### How the biaxial strain in the (001) plane sets the band gap of MgCdGe2P4 (I-4)

At what biaxial strain in the (001) plane does the band gap of MgCdGe2P4 (I-4) reach 1.385 eV, to within 0.020 eV? Calculations with vdW-DF in SIESTA answer the question. The structures used here come from an earlier relaxation with PBEsol, a different method from the one used for the values. Only certain settings are open to the calculations here, namely -2.4, -1.2, 0, +1.2 and +2.4 %.

We begin at -1.2 %, which yields 1.594 eV. Too high, then. Since one result says nothing about the direction of change, a further run follows at 0 %, producing 1.496 eV.

If the last two results are joined by a straight line, the target lies at about +1.4 %. The nearest setting available, +1.2 %, gives 1.392 eV. The result is within the tolerance, so the search finishes after three runs.